To find the biaxial strain in the (001) plane that brings the minimum optical phonon frequency of CO2 (P4_12_12) to 177.6 cm⁻¹ (within 1.0 cm⁻¹), I ran a series of PBEsol calculations in VASP 6.6.1. For this I'm restricted to runs at -3.6, -2.4, -1.2 and 0 %.

First I tried 0 %. That gives 159.3 cm⁻¹.

A run at one limit of the range gave a value that is too low. The search can only move inward from there. Next comes −1.2 %, with a result of 168.6 cm⁻¹.

Fitting a straight line to the last two points puts the target near −2.4 %, so I ran the closest available setting, −2.4 %, and got 177.1 cm⁻¹.

Since this is within the tolerance, I ended the search here.